The question here is what biaxial strain in the (0001) plane brings the elastic constant C33 of Zr2SN2 (P-3m1) to 268.97 GPa, within 1.00 GPa. Runs with PBEsol in Quantum ESPRESSO are used to find it. Calculations exist at -1, 0, +1 and +2 %. Settings in between were not run.

The first run, at 0 %, gives 260.96 GPa. Too low so far. A second point is needed to find the direction, and the run at −1 % gives 269.60 GPa. That lies close enough to the target of 268.97 GPa, so no further runs are needed.